Which biaxial strain in the (0001) plane brings the volume per atom of Bi3Sb5 (R3m) to 31.4 Å³, give or take 0.1 Å³? Runs with PBEsol in VASP settle it. The available runs cover -1.5, -0.75, 0, +0.75 and +1.5 % and nothing in between.

The first run, at 0 %, gives 31.8 Å³. It is known that stretching a crystal usually gives it more volume. With the current value too high, the search moves to −0.75 % and obtains 31.6 Å³. A linear estimate based on the last two runs lands at about −1.50 %, so the next run uses −1.5 %, the nearest available setting. It gives 31.4 Å³. This result falls inside the tolerance, and the search stops here.

Here are all the runs from this search, in the order they were carried out.

| strain (%) | volume per atom (Å³) |
|---|---|
| 0 | 31.8 |
| −0.75 | 31.6 |
| −1.5 | 31.4 |